**Adjusting the strain along [001] under uniaxial stress to obtain a chosen minimum direct gap for ScTa2AlO8 (P2)**

The question addressed by these PBEsol calculations in CP2K is at which strain along [001] under uniaxial stress the minimum direct gap of ScTa2AlO8 (P2) equals 3.754 eV, within a tolerance of 0.010 eV. Only the settings 0, +1, +2 and +3 % were available for the runs.

Starting from 0 %, the first result is 3.845 eV. The opening run sat at one end of the available settings, and the value it produced was too high. The remaining candidates all lie on one side, so +1 % comes next. Its result is 3.781 eV. The direction was correct, but the step fell short. Continuing to +2 % gives 3.715 eV. Both neighbouring settings, +1 % and +2 %, miss the tolerance, although the target of 3.754 eV lies between their results. The search therefore reports +1 % as the closest, with 3.781 eV. Interpolating linearly between the two results gives an estimate of about +1.4 %.